# Setting the density of Ta2N (P-31m) through the share of N replaced by C

We search for the share of N replaced by C that brings the density of Ta2N (P-31m) to 14.915 g/cm³ ± 0.020 g/cm³. All runs use MACE-MPA-0 in MACE. Calculations can be done at 0, 33.3, 66.7 and 100 % only.

The search begins at 0 %, which gives 15.341 g/cm³. The search started at an end of the range. That result is too high. The remaining settings all lie on one side. We run 33.3 % next and obtain 15.130 g/cm³. A linear estimate from the last two runs puts the target near 67 %. We run at 66.7 %, the closest setting, and get 15.003 g/cm³. Drawing a straight line through the last two results gives about 90 %. At 100 %, the nearest setting, the result is 14.912 g/cm³. This lies within the tolerance. The search stops here, after four runs.